Our aim was to tune the biaxial strain in the (110) plane until the mean nearest-neighbour distance of Ga2InP3 (I-4m2) came within 0.0009 Å of 2.4125 Å. All runs were done in VASP with PBEsol. The runs were limited to 0, +0.75, +1.5 and +2.25 %, so no other settings were available to us.

The first run, at +0.75 %, gives 2.3999 Å.

Since stretching a crystal usually moves its atoms apart and our value was too low, it made sense to try +1.5 % next. That run gave 2.4061 Å.

The linear estimate from the last two runs is about +2.27 %. We used +2.25 %, the nearest available setting, which gives 2.4122 Å.

This meets the target of 2.4125 Å within the tolerance, which ends the search.